Search over 9 crystals that contain oxygen for a minimum direct gap of 3.654 eV, within 0.060 eV. One PBE calculation per candidate, run in GPAW 26.7.0.

Known formation energies of the candidates, from earlier calculations:

| candidate | structure | formation energy (eV/atom) |
|---|---|---|
| HfSn2O6 | P-3m1 | −2.048 |
| ZrHfSi2O8 | I-4m2 | −3.096 |
| YAlO3 | P3m1 | −2.986 |
| Sr2ZrHfO6 | Pmna | −3.312 |
| PbZrO3 | R3m | −2.489 |
| ZrSiO4 | P-4m2 | −2.531 |
| Ca2MgTeO6 | Fm-3m | −2.221 |
| ScPb2SbO6 | Imm2 | −1.839 |
| Na4TeO5 | P-1 | −1.537 |

The choice of candidates follows a trend seen earlier for crystals that contain oxygen. Those with a higher formation energy mostly have a smaller minimum direct gap.

PbZrO3 is calculated first and gives 3.093 eV. The result is too low. Moving to a lower formation energy, YAlO3 at −2.986 eV/atom gives 2.891 eV. YAlO3 does not follow the trend in formation energy and moves away from the target. Proceeding with the remaining candidates. To bring the value up, Sr2ZrHfO6 is chosen for its lower formation energy (−3.312 eV/atom). Result: 3.672 eV. Result for Sr2ZrHfO6: 3.672 eV, which meets the target.